The aim is to find which of 14 films that contain gallium has an ionisation energy of 5.127 eV, to within 0.050 eV. The ionisation energy is calculated with r2SCAN in GPAW, one candidate at a time.

Previous calculations give the band gap for each of the candidates. These values are set out in the table that follows.

```
candidate,crystal structure,film,band gap (eV)
Ga2InSb3(010),Imm2,6.7 Å,0.20
AlGa4As5(100),Imm2,6.0 Å,0.58
GaAlSb2(010),Pmc2_1,15.0 Å,0.88
GaIn3Sb2As2(010),Cm,11.0 Å,0.78
GaB2As3(100),Imm2,7.2 Å,0.71
Ga2InSbAs2(11-20),P3m1,4.3 Å,1.70
GaAlAs2(11-20),P3m1,4.0 Å,2.22
GaIn2SbAs2(010),Cm,4.3 Å,1.61
CaGaGeH(11-20),P3m1,6.2 Å,0.48
Al2GaBi3(010),Imm2,13.5 Å,0.33
GaInAs2(11-20),R3m,10.4 Å,1.11
Ga6SbAs5(10-10),P31m,18.2 Å,1.11
Al2GaAs3(11-20),P3m1,10.1 Å,1.14
GaTlTe2(100),I4/mcm,12.5 Å,0.99
```

Among films that contain gallium, a larger band gap has mostly gone with a higher ionisation energy in earlier results, and the choice of candidates is guided by this. Beginning with Al2GaBi3(010), the result is 4.402 eV. Since the result falls short of the target, GaInAs2(11-20) is chosen next for its larger band gap of 1.11 eV. Its value is 5.141 eV. The crystal sought has therefore been found, after two runs.